The task is to find, among 11 films with (010) faces, one whose ionisation energy equals 4.7 eV within 0.2 eV. Each candidate is calculated in turn with GPAW 26.7.0 at the HSE06@PBE level. All crystal structures had first been relaxed with PBEsol before the values were calculated. The band gap of each candidate is known from earlier calculations and is listed in the following table.

| candidate | crystal structure | film | band gap (eV) |
|---|---|---|---|
| HfSnO4(010) | P2_1/c | 9.6 Å | 4.092 |
| Sn2S3(010) | Pnma | 3.8 Å | 3.071 |
| SiGeO4(010) | Pc | 7.1 Å | 4.947 |
| GaIn2AsP2(010) | Imm2 | 12.3 Å | 1.577 |
| BaS2(010) | C2/c | 9.4 Å | 2.865 |
| Si5Sn(010) | Imm2 | 17.8 Å, H-capped | 1.133 |
| SrSO3(010) | P2_1/m | 7.9 Å | 5.324 |
| Ga2InP3(010) | Imm2 | 17.7 Å | 1.490 |
| PbCO3(010) | Pnma | 7.7 Å | 5.133 |
| AlGa4InAs6(010) | Cm | 18.2 Å | 1.397 |
| Si2Ge3Sn(010) | Imm2 | 6.1 Å, H-capped | 1.566 |

Earlier results for films with (010) faces show that a larger band gap mostly goes with a higher ionisation energy. This is used to guide the choice of candidates. The first candidate is AlGa4InAs6(010), and its ionisation energy comes out as 5.3 eV. The value exceeds the target. Next, Si5Sn(010) is chosen for its smaller band gap (1.133 eV), and 4.6 eV is obtained. This is the crystal that was sought, and the search ends after two runs.